For Ta2WMo3 (Amm2), we searched for the shear strain between [001] and [100] yielding a mean nearest-neighbour distance of 2.679 Å within 0.004 Å, with each run calculated at the PBE level in VASP 6.6.1. Runs can be carried out only at 0, +2.25, +4.5 and +6.75 %, with no intermediate settings.

A first calculation at +2.25 % gives a value of 2.706 Å. The result lies above the target. Because the direction of change is not yet known, a second run at +4.5 % was performed, which gives 2.677 Å.

The value is within the tolerance, which ends the search. Interpolation between the runs places the setting for exactly 2.679 Å at roughly +4.34 %.